Which of 12 crystals of space group C2/c has a volume per atom of 30.06 Å³, within 0.80 Å³? You calculate the volume per atom for one candidate at a time with PBE in Quantum ESPRESSO. The table below lists the mean atomic mass of every candidate, which is already known.

| candidate | mean atomic mass (u) |
|---|---|
| Zn3Sb2O8 | 43.67 |
| LiAuO2 | 58.98 |
| LiTaO3 | 47.18 |
| BaC2 | 53.78 |
| BaSe2 | 98.42 |
| Na4B2O5 | 17.60 |
| Cu2Te | 84.90 |
| MgSiO3 | 20.08 |
| ScNbO4 | 33.64 |
| HfSi2O6 | 36.74 |
| LiAuS2 | 67.01 |
| BaS2 | 67.15 |

Among crystals of space group C2/c, those with a higher mean atomic mass mostly have a larger volume per atom in earlier results, and this guides our choice.

For Na4B2O5, the first candidate, you obtain 11.89 Å³.

To raise the value, you take BaS2, with a higher mean atomic mass (67.15 u), and obtain 30.12 Å³.

That matches the target of 30.06 Å³, and the search ends after two runs.